### Finding a target Young's modulus among crystals that contain silicon

Which of 8 crystals that contain silicon has a Young's modulus of 164.2 GPa, within 8.0 GPa? The Young's modulus is calculated with r2SCAN in VASP, one candidate at a time.

Values of the volume per atom for all candidates, known from earlier calculations, are given here.

```
candidate  structure  volume per atom (Å³)
Si7Ge             Pm                20.390
Si3SnO8         Pmmm                 8.912
PtSi          P4/nmm                14.530
Si5GeSn2       P-42m                23.765
ZrPtSi          Pnma                16.359
Sr6Si2SO        C2/m                29.702
Si3C           P-4m2                14.686
CdSiSb2        I-42d                30.398
```

For crystals that contain silicon, previous results suggest a simple guide: where the volume per atom is larger, the Young's modulus is mostly lower. The candidates are picked with this in mind.

The first candidate is Sr6Si2SO, with a Young's modulus of 49.9 GPa. Because this is too low, we try Si5GeSn2, which has a smaller volume per atom (23.765 Å³), and obtain 126.5 GPa. The last two points, on a straight line, reach the target at a volume per atom near 20.843 Å³. The nearest candidate still untried is Si7Ge (20.390 Å³), which gives 163.0 GPa. With this result the search is complete, and this is the crystal that was looked for.